Which of 10 crystals that contain indium had a volume per atom of 10.0 Å³, within 0.7 Å³? The volume per atom was calculated for one candidate at a time with PBEsol in GPAW 26.7.0. The mean atomic mass was already known for every candidate, as the table below lists.

| candidate | structure | mean atomic mass (u) |
|---|---|---|
| InAlSb2 | Cm | 96.33 |
| AlInB4As2P4 | P-4m2 | 38.23 |
| InAgBi2 | P-6m2 | 160.16 |
| AlGaInSb3 | Imm2 | 96.13 |
| In2CdO4 | spinel | 58.01 |
| In3Co | P4_2/mnm | 100.85 |
| LuInN2 | P4/mmm | 79.45 |
| InSb | wurtzite | 118.29 |
| InHg3 | I4/mmm | 179.15 |
| LiInB2C2 | P-3m1 | 27.90 |

This rule held for crystals that contain indium in earlier results: those with a higher mean atomic mass mostly had a larger volume per atom. It shaped the order of the search.

1. The calculation for LuInN2, the first candidate, gave 12.9 Å³.
2. Too high, and the search moved to a lower mean atomic mass, choosing In2CdO4 (58.01 u), which gave 13.8 Å³.
3. The value for In2CdO4 ended up further from the target, so the mean atomic mass evidently did not settle everything. The search proceeded. With the result too high, the next pick was AlInB4As2P4, whose mean atomic mass was lower at 38.23 u. It gave 15.6 Å³.
4. AlInB4As2P4 went against the rule of thumb and moved the result away from the target. Other factors besides the mean atomic mass were at work, and the search continued. Since the value was above the target, LiInB2C2 was tried next, with a lower mean atomic mass of 27.90 u. The result was 9.9 Å³.

This crystal met the target, and the search ended there.